# Reaching a target volume per atom for TiRu (CsCl type) by varying the pressure

This section asks which pressure gives TiRu (CsCl type) a volume per atom of 14.37 Å³, within 0.02 Å³. Each run is a PBE calculation in VASP 6.6.1. The calculations are limited to a fixed set of settings, namely 0, 1.5, 3 and 4.5 GPa.

The search begins at 0 GPa, with a result of 14.60 Å³. It is well established that pressure lowers the volume per atom. With the current value too high, the sensible next choice is 3 GPa, and it yields 14.41 Å³. The last step went the right way but not far enough, so we continue to 4.5 GPa. It gives 14.31 Å³. No available setting works here. The neighbouring settings 3 GPa and 4.5 GPa bracket the target of 14.37 Å³, yet both miss it by more than the tolerance. The closest result comes from 3 GPa, at 14.41 Å³. Drawing a straight line between the two results puts the target at roughly 3.6 GPa.